## Reaching a chosen mean nearest-neighbour distance in W (bcc) by adjusting the pressure

Using the unnamed code at the r2SCAN level, we search for the pressure that brings the mean nearest-neighbour distance of W (bcc) to 2.7172 Å within 0.0020 Å. We considered exclusively the values 0, 4, 8, 12 and 16 GPa.

The first run, at 0 GPa, gives 2.7447 Å. Because pressure usually brings the atoms closer together, a result that is too high points to 4 GPa as the next setting. This run gives 2.7336 Å. Still short of the target after a step in the right direction, the search continues at 12 GPa, yielding 2.7129 Å. The target lies between the results at 4 GPa and 12 GPa, so 8 GPa is tried next. It gives 2.7230 Å. The search ends without a match. Results for 8 GPa and 12 GPa, which are adjacent settings, bracket the target of 2.7172 Å, but both fall outside the tolerance. Of the two, 12 GPa comes closest at 2.7129 Å. Linear interpolation places the target near 10.3 GPa.